**Matching a band gap within crystals of 5 elements**

This search goes through 12 crystals of 5 elements until one reaches a band gap of 1.826 eV within 0.100 eV. Calculations use PBE in CP2K 2026.2, one candidate at a time. Known values of formation energy from earlier calculations are collected here for all candidates.

```
candidate       structure  formation energy (eV/atom)
Ba3Na2SrLi2H12      P-4m2                     −0.4376
ZrHfTiGeO8            I-4                     −2.9022
YSc4Ga2InN8          C222                     −1.0856
TaWMoAsP2              Cm                     −0.5021
ZrHfTaNb2N5          Imm2                     −1.3834
HfSiGeSnO8           Cmm2                     −2.1499
In3TlCdAs4Se          R3m                     −0.2415
KYTaBiO6             P4mm                     −2.3222
AlGaIn2Sb2As2        Pmm2                     −0.2051
BaCaYTaO6           F-43m                     −3.1186
TiNbAl3PtRu4         Amm2                     −0.6807
MgZnCd2TeS3            Pm                     −0.7722
```

Previous results for crystals of 5 elements show formation energy and band gap moving in opposite directions in most cases, with a higher formation energy usually paired with a smaller band gap. This guides the selection.

The search begins with In3TlCdAs4Se, whose band gap is 0.000 eV. The value falls short. HfSiGeSnO8, with a lower formation energy of −2.1499 eV/atom, is tried next and gives 1.690 eV. Joining the last two results by a straight line gives a formation energy of about −2.3035 eV/atom. KYTaBiO6, with −2.3222 eV/atom, is nearest among those left and yields 1.759 eV. This is the crystal the search was looking for.